Our target is a band gap of 0.74 eV, within 0.06 eV, among 14 crystals that contain sulfur. Candidates are calculated one at a time with LDA in GPAW. The geometries used throughout were relaxed beforehand with r2SCAN, a different method from the one used for the properties.

The table below gives the mean atomic mass of each candidate, which is known beforehand.

| candidate | structure | mean atomic mass (u) |
|---|---|---|
| Zn2CdHgS4 | P3m1 | 71.5 |
| Na2HgSnTe2S2 | Fmm2 | 85.6 |
| ZnCd5SeS5 | Cm | 72.2 |
| Mg6ZnCdS8 | P-1 | 36.3 |
| SnPb3S4 | Pmm2 | 108.6 |
| InPS4 | I-4 | 45.7 |
| Cd2Pb6Se5S3 | Pm | 122.4 |
| Cd2SeS | Pmmn | 84.0 |
| SrAgSF | P4/nmm | 61.6 |
| GaAgHg2Se2S2 | Fmm2 | 100.1 |
| Hf6FeTeS | P-6 | 142.9 |
| ZnCdSeS | Pmm2 | 72.2 |
| Cs4TeS | R-3m | 115.2 |
| Cd4TeSeS2 | Cm | 90.0 |

We are guided by earlier results for crystals that contain sulfur, in which a higher mean atomic mass mostly came with a smaller band gap.

1. Calculating SrAgSF first, we find a band gap of 1.04 eV.
2. Being above the target, this calls for a candidate with a higher mean atomic mass. ZnCd5SeS5, at 72.2 u, gives 0.77 eV.

This meets the target of 0.74 eV within the tolerance, so the search ends with this crystal.